We are looking for a crystal among 8 crystals of four elements whose minimum direct gap is 1.40 eV, to within 0.02 eV. Each candidate is calculated with PBE+SOC in SIESTA 5.4.2, one after the other.

We start from the mean nearest-neighbour distance of each candidate, which earlier calculations provide:

| candidate | structure | mean nearest-neighbour distance (Å) |
|---|---|---|
| CaHgAsI | Pmm2 | 2.782 |
| Cs2CdHgCl6 | Fm-3m | 2.888 |
| Cs2CdHgF6 | Fm-3m | 2.467 |
| CaZnAsI | Pmm2 | 2.704 |
| MgZn2CdS4 | Pm | 2.411 |
| CaCdAsI | Pmm2 | 2.794 |
| CaMgAsI | Pmm2 | 2.772 |
| BaSrNF | R3m | 2.686 |

Earlier results for crystals of four elements show that those with a larger mean nearest-neighbour distance mostly have a smaller minimum direct gap. We use this to guide the choice of candidates.

1. Our first calculation was for CaHgAsI. Its minimum direct gap is 1.59 eV.
2. Too high. We therefore moved to a larger mean nearest-neighbour distance and took Cs2CdHgCl6, with 2.888 Å. It yields 0.76 eV.
3. A linear estimate from the two most recent results gives a mean nearest-neighbour distance of about 2.806 Å. The nearest remaining crystal is CaCdAsI, with 2.794 Å, and it gives 1.41 eV.

This is within the tolerance, so this crystal is the one sought.